# Matching a wanted band gap within films that contain sulfur

The aim is to find, among 11 films that contain sulfur, one with a band gap of 1.682 eV to within 0.100 eV. Each candidate is calculated in turn with r2SCAN+D3(BJ)-ATM in the unnamed code.

Earlier calculations already provide the mean nearest-neighbour distance for every candidate, listed here.

```
candidate	crystal structure	film	mean nearest-neighbour distance (Å)
GaCuS2(100)	Pmn2_1	5.7 Å	2.212
Sr3Ca3Ti6S4O14(100)	–	8 Å, S at the surface	2.068
CsCSN(100)	Pnma	12.3 Å	1.786
In4CdSb4S(11-20)	R3m	9.1 Å	2.713
Cu2GeS3(010)	Cc	17.0 Å	2.229
ZnHg2Te2S(010)	–	13 Å, S at the surface	2.541
V5S4(101)	I4/m	5.9 Å	2.289
Na2Nb2SO5(10-11)	–	9 Å, S at the surface	2.013
Sr2ZnCu2S2O2(100)	I4/mmm	7.9 Å	2.230
Ag2S3(100)	Fdd2	12.0 Å	2.223
SrCu2S2(101)	I4/mmm	10.7 Å	2.440
```

In earlier results for films that contain sulfur, the mean nearest-neighbour distance and the band gap mostly moved in opposite directions, with a larger mean nearest-neighbour distance matching a smaller band gap. This informs which candidate comes next.

The first result, for GaCuS2(100), is 1.120 eV. To raise the value, the next candidate has a smaller mean nearest-neighbour distance. This is Sr3Ca3Ti6S4O14(100) at 2.068 Å, giving 1.631 eV. The result is close enough to 1.682 eV, and this crystal completes the search.